The aim is to find the pressure at which Zr2SiGeO8 (R3m) has a lattice parameter a of 5.92 Å, to within 0.01 Å. Each trial setting is calculated with PET-OMat-S using UPET. Runs are available at 0, 1.5, 3 and 6 GPa and at no other settings.

The search opens with a run at 0 GPa, which gives 5.95 Å. The value obtained so far is too high. Since pressure usually shortens the lattice parameters, the next run uses 3 GPa, which gives 5.89 Å. The linear estimate from the last two runs is about 1.5 GPa. The nearest setting we can use is 1.5 GPa, and it gives 5.92 Å. That is within the tolerance, and the search stops here, after three runs in total.